### Finding the biaxial strain in the (001) plane that gives HfTiSiGe (Pm) a chosen density

The biaxial strain in the (001) plane is varied for HfTiSiGe (Pm). The aim is a density of 8.25 g/cm³, with a tolerance of 0.01 g/cm³. The unnamed code computes each run with r2SCAN. The search is limited to the settings -3, -2, -1 and 0 %.

A run at −3 % comes first. It returns 8.50 g/cm³. The value so far is too high. We know that stretching a crystal usually lowers its density. The next setting is therefore −2 %. It gives 8.42 g/cm³. From the last two runs, a straight line gives about +0.1 %. We take 0 %, the nearest setting. It returns 8.24 g/cm³. This is close enough. The search is complete after three runs.